## Selecting from crystals that contain lead by maximum zone-centre phonon frequency without LO shift

Which of 12 crystals that contain lead has a maximum zone-centre phonon frequency without LO shift of 194.28 cm⁻¹, within 30.00 cm⁻¹? To answer this, we calculate the maximum zone-centre phonon frequency without LO shift with PBEsol in Quantum ESPRESSO, one candidate at a time.

The table below gives the known mean atomic mass of each candidate.

```
candidate                  mean atomic mass (u)
Pb2IN (R-3m)                             138.83
CsPbF3 (cubic perovskite)                 79.42
SnPbTe2 (R-3m)                           145.28
LiGaPb2O6 (P-31m)                         58.71
PbBrF (P4/nmm)                           102.03
ZnPbO2 (P4/nmm)                           76.14
Na2LiPb (F-43m)                           65.03
BaNb2PbO6 (Fm-3m)                         62.63
HfTiPb2O6 (I4mm)                          73.68
ZrAl2PbO6 (P4/mmm)                        44.84
ZnPbTeSe (P3m1)                          119.79
ZrTiPb2O6 (Pmm2)                          64.95
```

For crystals that contain lead, a higher mean atomic mass has mostly gone together with a lower maximum zone-centre phonon frequency without LO shift in earlier results. We use this to decide which candidate to try.

The search starts with ZnPbO2, which gives 549.45 cm⁻¹. This is above the target. A higher mean atomic mass should help. ZnPbTeSe has a mean atomic mass of 119.79 u, and its result is 203.93 cm⁻¹. This crystal therefore meets the target, and the search stops after two runs.